We ask at which biaxial strain in the (0001) plane the volume per atom of AlBPN (P3m1) reaches 11.60 Å³, within 0.02 Å³, and answer with PBEsol calculations in Quantum ESPRESSO 7.5. Runs are available at 0, +0.8, +1.6 and +2.4 % and at no other setting.

A first calculation at 0 % gives 11.43 Å³.

It is known that stretching a crystal usually gives it more volume. As the present result is too low, the search continues with +0.8 % and finds 11.59 Å³.

This falls inside the tolerance, and no further run is needed.